Which of 10 crystals that contain lutetium has a Debye temperature of 494.9 K, within 10.0 K? This is found by calculations with MACE-MPA-0 in MACE 0.3.16, one candidate at a time.

For each candidate, mean nearest-neighbour distance has already been calculated. The results are given in the table.

```
candidate           mean nearest-neighbour distance (Å)
Lu2TaNbO8 (P2)                                     1.98
Lu2TaAsO8 (Cm)                                     1.94
LuGaIn2O6 (P-6m2)                                  2.09
LuInSi2O7 (C2)                                     1.74
LuY (P-3m1)                                        3.43
LuYScAlO6 (R3)                                     2.03
Ba2LuTaO6 (P4/mmm)                                 2.22
Lu2Se2S (P-6m2)                                    2.73
LuScAl2O6 (P-3m1)                                  1.93
Lu2CoRu5B4 (Cmmm)                                  2.29
```

For crystals that contain lutetium, earlier results indicate that a larger mean nearest-neighbour distance mostly goes with a lower Debye temperature. The candidates are chosen with this in mind.

1. A first calculation is made for Ba2LuTaO6. It gives 431.2 K.
2. The value is too low. The next candidate, Lu2TaNbO8, has a smaller mean nearest-neighbour distance (1.98 Å). For it, 366.9 K is obtained.
3. The rule of thumb fails for Lu2TaNbO8. Its result lies further from the target. The mean nearest-neighbour distance alone is not enough. The search proceeds. For LuInSi2O7, chosen for its smaller mean nearest-neighbour distance of 1.74 Å after a result that was too low, the calculation gives 493.1 K.

This is the crystal that was looked for, and the search ends.